### Finding a given minimum direct gap among crystals of space group P-3m1 that contain bromine

A minimum direct gap of 2.228 eV, within 0.100 eV, is sought among 13 crystals of space group P-3m1 that contain bromine. The minimum direct gap of each candidate is obtained separately from a PBEsol calculation in GPAW. Earlier calculations have already provided the mean nearest-neighbour distance of every candidate, summarised in the table that follows.

```
candidate    mean nearest-neighbour distance (Å)
Rb4HfPtBr12                               2.7643
Rb4TiPtBr12                               2.7247
Na2CuBr3                                  2.8057
Cs5RbBr6                                  3.5619
KAgBr2                                    2.9639
Li2CuBr3                                  2.6755
Cs2NaBr3                                  3.3305
K2AgBr3                                   3.0595
RbAgBr2                                   3.0041
KNaBr2                                    3.0684
Rb4ZrPtBr12                               2.7710
Na3I2Br                                   3.1015
KTlBr2                                    3.2742
```

Earlier results for crystals of space group P-3m1 that contain bromine point to a tendency for the minimum direct gap to be larger when the mean nearest-neighbour distance is larger, and the search makes use of this.

The first candidate is Cs5RbBr6, with a calculated minimum direct gap of 4.291 eV. The value is too high, which points to a smaller mean nearest-neighbour distance. The next choice, KNaBr2 at 3.0684 Å, yields 4.100 eV. As the result is too high, the search moves to a smaller mean nearest-neighbour distance and takes Li2CuBr3 (2.6755 Å), which comes out at 1.998 eV. By a linear estimate from the last two results, the target corresponds to a mean nearest-neighbour distance near 2.7185 Å. The closest remaining candidate is Rb4TiPtBr12 (2.7247 Å), which yields 1.293 eV. Contrary to the rule of thumb, Rb4TiPtBr12 took the result further from the target, which shows that the mean nearest-neighbour distance does not decide the matter alone. The search goes on. Since the result lies below the target, the next candidate should have a larger mean nearest-neighbour distance. The crystal KAgBr2, with 2.9639 Å, gives 2.222 eV. With this the result falls inside the tolerance, which identifies the crystal that was looked for.